For K5AuI2O2 (Pbam) we ask which pressure gives a minimum direct gap of 4.725 eV within 0.030 eV. The answer comes from a series of PBE0 calculations carried out in VASP 6.6.1. Keep in mind that the structures were not relaxed with the same method: the relaxation was done with PBEsol. Only 0, 1, 2 and 4 GPa can be chosen as settings for a run.

Our first calculation is at 0 GPa. It gives 4.213 eV.
With the first run at one end of the range giving too low a value, the search can only continue toward the other end. The next step is 2 GPa, which yields 4.532 eV.
From the last two runs, a straight line suggests 3.2 GPa. We take the nearest available setting, 4 GPa, and obtain 4.722 eV.
That is within the tolerance, and the search ends here.